The goal is to find, among 9 crystals that contain zinc, a crystal with a band gap of 0.640 eV. A deviation of 0.060 eV is accepted. The band gap of each candidate is computed separately with PBEsol in Quantum ESPRESSO 7.5. Before these calculations, all structures had been relaxed with LDA. The following table gives the mean atomic mass of all candidates. These values were available before the search.

```
candidate   structure  mean atomic mass (u)
MgZnO2         P4/mmm                 30.42
ZnPb2SeS2          Cm                103.81
ZnS         rock salt                 48.72
Mg3ZnO4          P3m1                 25.29
ZnGa2Se2S2       Cmm2                 60.98
ZnCd3S4         P-43m                 66.36
ZnCd2Te2S        Imm2                 96.24
Mg3ZnSe4         P3m1                 56.77
ZnSiN2         Pna2_1                 30.37
```

The choice of candidates follows a trend seen in earlier results for crystals that contain zinc. In these, a higher mean atomic mass usually comes with a smaller band gap. The search begins with Mg3ZnSe4, which gives a band gap of 1.955 eV. Too high, so we move to a higher mean atomic mass. The candidate is ZnCd2Te2S, at 96.24 u. The calculation yields 0.646 eV. This matches the target of 0.640 eV within the tolerance. It is the crystal that was sought.